Using G0W0@LDA in ABINIT, I searched for the pressure at which ScInN2 (P4/mmm) has a minimum direct gap of 1.60 eV, within 0.01 eV. Structures came from an earlier relaxation with PBE. The available runs are at 0, 1.5, 3 and 4.5 GPa, and computing at any other setting was not possible.

At 0 GPa, the first calculation comes out at 1.36 eV. With the first run at the end of the range already too low, the search could only move one way. Running 3 GPa gave 1.52 eV. Drawing a straight line through the last two points puts the target near 4.5 GPa. At 4.5 GPa, the closest setting available, the result is 1.60 eV. Close enough: the result is within tolerance, and three runs were needed in total.